We have 9 crystals of space group P4/nmm that contain oxygen to choose from. We want one with a minimum direct gap of 1.17 eV, give or take 0.09 eV. Each candidate is calculated in turn with HSE06 in VASP 6.6.1. The structures used here come from an earlier relaxation with r2SCAN. Each candidate comes with a known mean atomic mass, listed here:

```
candidate  mean atomic mass (u)
CuBiSeO                   91.87
LaCuSO                    62.63
LaBiTe2O                 123.82
KLaGeO4                   44.95
LaCuTeO                   86.51
ZrSO                      46.43
KLaTiO4                   41.41
WO3                       57.96
LaCuSeO                   74.36
```

We can lean on earlier results for crystals of space group P4/nmm that contain oxygen. In those, crystals with a higher mean atomic mass mostly had a smaller minimum direct gap. The choice follows this trend.

1. We begin with LaCuSO and get 2.93 eV.
2. Too high. The next candidate should have a higher mean atomic mass. We choose LaBiTe2O, whose mean atomic mass is 123.82 u, and get 1.08 eV.

The search is over after two runs: this crystal is the one we were looking for.